Aim: find the pressure at which MgPbS2 (P3m1) has a band gap of 1.079 eV, within 0.020 eV. The runs use r2SCAN in VASP. Only 0, 2, 4 and 8 GPa are on offer as run settings.

The first run, at 0 GPa, gives 1.449 eV. Value too high on the first run, at the limit of the range. With only one side left to try, 2 GPa is the obvious next step. It returns 1.350 eV.

The last two runs, joined by a straight line, point to roughly 7.5 GPa. Running at 8 GPa, the nearest available, gives 1.080 eV. This meets the target of 1.079 eV to within the tolerance, and the search ends.

All runs so far, in the order they were made:

```
pressure (GPa)  band gap (eV)
0                       1.449
2                       1.350
8                       1.080
```